Among 9 point defects in crystals that contain tungsten, one with a substitution energy of 2.3 eV (tolerance 0.2 eV) is sought. Candidates are calculated one by one using PBEsol in the unnamed code.

Starting point: change in volume per atom per candidate, from earlier calculations.

\begin{tabular}{lrrr}
\hline
candidate & crystal structure & defect & change in volume (\%) \\
\hline
Ir3W & P6\_3/mmc & Pt-doped, cell of 24 atoms & 0.29 \\
BaWO4 & I4\_1/a & Rb-doped, cell of 24 atoms & 1.70 \\
WMo & Pmm2 & V-doped, cell of 32 atoms & -0.55 \\
NbWMo & P3m1 & Ti-doped, cell of 27 atoms & -0.52 \\
ZnWO4 & P2/c & S-doped, cell of 24 atoms & 17.54 \\
WMoSi2C4 & P3m1 & Al-doped, cell of 32 atoms & 0.85 \\
TiAl6W & P4/mmm & V-doped, cell of 32 atoms & -0.23 \\
W4MoSi10 & Fmmm & Ti-doped, cell of 45 atoms & 0.15 \\
W2B & I4/mcm & Ga-doped, cell of 24 atoms & 3.00 \\
\hline
\end{tabular}

In earlier results for point defects in crystals that contain tungsten, changes in volume per atom and substitution energies mostly moved in the same direction: a larger change in volume per atom, a higher substitution energy. This trend guides the selection here.

The search begins with Ti-doped NbWMo, for which the result is -0.1 eV.

The value falls short of the target. Next is Ga-doped W2B, which has a larger change in volume per atom (3.00 %). Result: 2.4 eV.

This crystal meets the target, and no further candidates need to be checked.